## Minimum direct gap of AlGaN2O8 (C2) as a function of biaxial strain in the (001) plane

At which biaxial strain in the (001) plane does the minimum direct gap of AlGaN2O8 (C2) come to 4.03 eV, within 0.01 eV? I used PBE calculations in CP2K to find out. Calculations are possible at -1.6, -0.8, 0, +0.8 and +1.6 % only, and at no other setting.

A first calculation at 0 % gives 4.11 eV. This is above the target. To learn which way to go, I made a second run at −1.6 % and obtained 4.19 eV. Taking the last two runs and joining them by a straight line gives about +1.60 % for the target. Running +1.6 %, the closest available, gives 4.03 eV. With this result the search is finished, after three runs in total.